The aim was to find which of 10 crystals of three elements has a shear modulus of 91.30 GPa, within 3.00 GPa. Candidates were calculated one after another using PBE in GPAW 26.7.0. Previous calculations give the volume per atom of all candidates. They are summarised in the table that follows.

| candidate | structure | volume per atom (Å³) |
|---|---|---|
| Ba3PbTe4 | Pm-3m | 42.3 |
| HfSiO4 | F-43m | 23.8 |
| Al3NiCu2 | P-3m1 | 12.9 |
| MnSnO4 | Cmmm | 11.1 |
| Cs2SnF6 | P-3m1 | 20.7 |
| HgCdSe2 | P-4m2 | 30.2 |
| Si2GeSn | P-4m2 | 24.9 |
| SiPbC2 | R3m | 14.3 |
| Si3Ge2Sn | Imm2 | 23.9 |
| SiGeO4 | Cmmm | 8.9 |

The search is guided by a trend seen in earlier results for crystals of three elements. In these, a larger volume per atom is mostly accompanied by a lower shear modulus.

The first candidate was SiGeO4, with a shear modulus of 160.18 GPa. The last result exceeded the target. We therefore moved to a larger volume per atom and calculated HfSiO4 (23.8 Å³), obtaining 21.48 GPa. Drawing a straight line through the last two results gives a volume per atom of about 16.3 Å³ for the target. We chose SiPbC2, at 14.3 Å³, and obtained 92.42 GPa. It is therefore the crystal that was looked for. The search required three runs.